Among 11 crystals that contain nickel, we searched for one with a volume per atom of 9.02 Å³, within 0.20 Å³, calculating one candidate at a time with the unnamed plane-wave code at the revPBE level. The following table lists the mean atomic mass, already known, for each of the candidates.

```
candidate   structure  mean atomic mass (u)
NiSi            P2_13                    43
Ni2Si            Pnma                    48
BeNi        CsCl type                    34
NiPdIrWMo        P3m1                   127
NiSi2        fluorite                    38
NiPt           P4/mmm                   127
AlNi        CsCl type                    43
TiNi        CsCl type                    53
NiO         rock salt                    37
ZnNi           P4/mmm                    62
Ni3Si      Cu3Au type                    51
```

Since earlier results for crystals that contain nickel show that a higher mean atomic mass mostly goes with a larger volume per atom, the candidates are chosen with this in mind.

The search starts with Ni3Si, which yields a volume per atom of 10.96 Å³.

With the result above the target, we turned to BeNi, whose mean atomic mass of 34 u is lower, and found 9.08 Å³.

This crystal is therefore the one that was looked for, and the search ends after two runs.